### Finding the share of Ti replaced by Sn that sets the lattice parameter c of TiSe (Pnma)

We look for the share of Ti replaced by Sn at which TiSe (Pnma) has a lattice parameter c of 6.2536 Å, within 0.0200 Å. The runs use PET-OMAD-S in UPET 0.3.1. Calculations exist for 0, 6.25, 12.5 and 25 % and for no other settings.

We start at 25 %. The result is 6.5164 Å.
After a first run at the end of the range that came out too high, only one direction is left. 12.5 % gives 6.2621 Å.
This is within the tolerance, so the search ends.